### Finding the biaxial strain in the (001) plane that gives a target in-plane stress for HfTa3NbC5 (Imm2)

Target: in-plane stress of HfTa3NbC5 (Imm2) equal to −5.586 GPa within 1.000 GPa, varying biaxial strain in the (001) plane. Method PBE, code VASP. The setting can only take the values -1.5, -0.75, +0.75 and +1.5 %.

First run, at +1.5 %: 9.195 GPa.

The value so far is too high. Since more stretching needs more tensile stress, the next setting to try is +0.75 %, which gives 4.738 GPa.

A straight-line estimate through the last two runs gives about −0.99 %. Running the nearest setting, −0.75 %, yields −5.027 GPa.

That is within the tolerance of the target, so the search stops here after three runs.

The full list of runs, in order of execution:

| strain (%) | in-plane stress (GPa) |
|---|---|
| 1.5 | 9.195 |
| 0.75 | 4.738 |
| −0.75 | −5.027 |